Here's a search for the biaxial strain in the (001) plane at which SiGe (zinc blende) has a maximum zone-centre phonon frequency without LO shift of 414.5 cm⁻¹ (tolerance 0.7 cm⁻¹). All runs are PBEsol, done in GPAW 26.7.0. Keep in mind that runs are only possible at -2.25, -1.5, -0.75 and 0 %, so the answer has to be one of those settings.

I started at 0 % and got 409.5 cm⁻¹. Since the first run used an extreme setting and its value was too low, the search can only move one way from there. The next run, with −0.75 %, gave 414.2 cm⁻¹. This one is inside the tolerance, which ends the search.